At which pressure does the volume per atom of Ga4SbAsP2 (I-4) reach 22.125 Å³, within 0.060 Å³? We answer this with PBEsol calculations in VASP 6.6.1. Our setup supports runs at 0, 1.5, 3 and 4.5 GPa only.

The search begins at 0 GPa, with a result of 22.595 Å³.

Because pressure lowers the volume per atom, a result that is too high points to 3 GPa as the next setting. That run gives 21.740 Å³.

The last two runs, joined by a straight line, point to roughly 1.6 GPa. At 1.5 GPa, the nearest available setting, the result is 22.146 Å³.

This value falls within the tolerance, and the search concludes.

The runs described above appear below in the order in which they were carried out.

| pressure (GPa) | volume per atom (Å³) |
|---|---|
| 0 | 22.595 |
| 3 | 21.740 |
| 1.5 | 22.146 |